## Crystals of space group P-6m2 with a given elastic constant C11

The search seeks, among 11 crystals of space group P-6m2, one with an elastic constant C11 of 263 GPa to within 20 GPa, calculating each candidate in turn with PBEsol in SIESTA. The mean nearest-neighbour distance of each candidate, known from earlier calculations, is listed below.

```
candidate  mean nearest-neighbour distance (Å)
HfNbN2                                    2.21
AlGaIn2O6                                 1.97
BaPbP                                     3.09
MgZnNF                                    2.03
RbBa2PCl2                                 3.20
Ba3SeS2                                   3.19
Mg2TeSe                                   2.84
Ga2CO                                     2.02
TiMoN2                                    2.14
CaPbP                                     2.97
Sc2AlGaO6                                 1.94
```

Earlier results for crystals of space group P-6m2 show that those with a larger mean nearest-neighbour distance mostly have a lower elastic constant C11, which guides the choice of candidates.

1. Starting with MgZnNF, the result is 183 GPa.
2. To raise the result, Sc2AlGaO6, with a smaller mean nearest-neighbour distance of 1.94 Å, is calculated next: 309 GPa.
3. From the last two results, a linear estimate gives a mean nearest-neighbour distance of about 1.97 Å. The closest candidate left is AlGaIn2O6 (1.97 Å), which gives 274 GPa.

This meets the target of 263 GPa within the tolerance, so the crystal is the one looked for.